## The pressure at which LaSc2SbO6 (R32) reaches the lattice parameter a I was after

At which pressure does the lattice parameter a of LaSc2SbO6 (R32) come to 5.618 Å, within 0.006 Å? I tried to answer this with PET-MAD-S 1.6 calculations in UPET 0.3.1. I could only run the calculations at 0, 4, 8, 12 and 16 GPa, so the answer has to come from those settings.

The first calculation, at 16 GPa, comes out at 5.587 Å.

So far the value was too low. It is well established that pressure usually shortens the lattice parameters, so the next setting to try was 12 GPa, and it gave 5.614 Å.

This falls within the tolerance, and I stopped there.